# Which of the crystals of space group Amm2 that contain phosphorus has the wanted formation energy

One at a time, 12 crystals of space group Amm2 that contain phosphorus are calculated with PBEsol in Quantum ESPRESSO 7.5 until one has a formation energy of 0.197 eV/atom, within 0.020 eV/atom.

Below are the candidates and their already known mean atomic mass.

| candidate | mean atomic mass (u) |
|---|---|
| Au4SiPbSb2P2 | 132.9 |
| In4SbAs2P | 95.2 |
| Al4As3P | 45.5 |
| Ga4SbAs2P | 72.7 |
| Al4SbAs2P | 51.3 |
| K5PS4Cl2 | 35.5 |
| Mn3Ni2AgP3 | 53.7 |
| B4AsP2N | 24.3 |
| AlGaIn2AsP3 | 61.8 |
| Li4PC2N3 | 12.5 |
| Au2PbSbP | 150.8 |
| GaIn3As3P | 83.7 |

In earlier results for crystals of space group Amm2 that contain phosphorus, the formation energy was mostly higher where the mean atomic mass was higher. This rule, limited to crystals of space group Amm2 that contain phosphorus, informs the selection.

First candidate: GaIn3As3P. It gives -0.214 eV/atom. Since the value is too low, Au4SiPbSb2P2 is chosen for its higher mean atomic mass of 132.9 u. Its result is 0.185 eV/atom. That result meets the target of 0.197 eV/atom, and the search stops after two runs.